Among 8 crystals of four elements, I want one whose mean nearest-neighbour distance is 2.323 Å, within 0.020 Å. I run PBEsol+U in VASP, one candidate after another. Known mean atomic mass for all candidates:

```
candidate   structure  mean atomic mass (u)
CaLa2CrO6         R-3                    47
Be4CdSe4S        Imm2                    50
BaHfAl2O6         R32                    47
Ba2ZrTiO6        Amm2                    51
AlCd2AgO4       I-42m                    53
Cu2ZnSnSe4        I-4                    78
TiAu2MoO6      P4/mmm                    63
ZnCdSeS           R3m                    72
```

Earlier results for crystals of four elements show that those with a higher mean atomic mass mostly have a larger mean nearest-neighbour distance. I use this to choose candidates. The first calculation, for ZnCdSeS, gives 2.421 Å. Too high. Moving to a lower mean atomic mass, the next choice is AlCd2AgO4 (53 u), which yields 1.951 Å. Below target. The next choice is TiAu2MoO6, with a higher mean atomic mass of 63 u, giving 2.053 Å. The search did not find the crystal. I expect its mean atomic mass to be between 63 u and 72 u, given the results so far and the rule that guided the search. No untried candidate lies in that window. The nearest was ZnCdSeS, at 2.421 Å.